Which share of S replaced by Te brings the mean nearest-neighbour distance of Cd4SeS3 (Cm) to 2.7145 Å, within 0.0090 Å, was established by successive Stillinger-Weber calculations with LAMMPS. Only the settings 0, 33.3, 66.7 and 100 % can be examined, as the runs are restricted to these values.

The search begins at 0 %, where the value is 2.5362 Å. With the first run placed at one end of the range of settings and its result too low, the remaining candidates all lay on one side, and the following run, at 33.3 %, gave 2.5770 Å.

The previous step fell short of the target, so the setting was taken further, to 100 %, where the value is 2.7151 Å. That result falls within the tolerance, which brought the search to an end. Exactly 2.7145 Å would correspond, by interpolation between the runs, to roughly 99.7 %.